At which share of Se replaced by Te does the lattice parameter a of HfSe2 (single layer) come to 3.8609 Å, within 0.0100 Å? This question is answered here with CHGNet 0.3.0 calculations in the chgnet package. Only the settings 0, 25, 50, 75 and 100 % were available for the runs.

The first run, at 25 %, gives 3.8188 Å.

Because the value is too low and the direction is not yet known, the next run was made at 75 %, and it gives 3.9403 Å.

According to a straight line through the last two points, the target lies at about 42 %. The nearest setting that can be used is 50 %, which gives 3.8629 Å.

This is close enough to the target of 3.8609 Å, so the search ended after three runs.